This brief looks for the share of S replaced by Te at which GeS (rock salt) has a volume per atom of 26.99 Å³, to within 0.30 Å³. The calculations use PBE and are run with GPAW. For reference, the available settings are 0, 25, 50, 75 and 100 %, and no others.

A first run is made at 0 %. The result is 20.01 Å³. Since the first run already used the outermost setting and fell short, only one side of the range is left to try. With 50 %, the value comes out at 23.84 Å³. From the last two runs, a linear estimate gives roughly 91 %. The next run is at 100 %, the nearest available setting, with a result of 26.89 Å³. This falls within the tolerance, so the search is complete.